**Finding the pressure at which TaVO5 (P2/m) reaches a target lattice parameter b**

For TaVO5 (P2/m), the aim is to find the pressure at which the lattice parameter b comes to 3.55 Å, within 0.01 Å, using PBEsol calculations in the unnamed plane-wave code. Within this work, runs are possible at 0, 5, 10 and 20 GPa and at no other settings.

A first run is made at 0 GPa and gives 3.66 Å. It is known that pressure usually shortens the lattice parameters. With the present value too high, the next run therefore uses 10 GPa, which yields 3.55 Å. Since this result is close enough to the target of 3.55 Å, the search ends.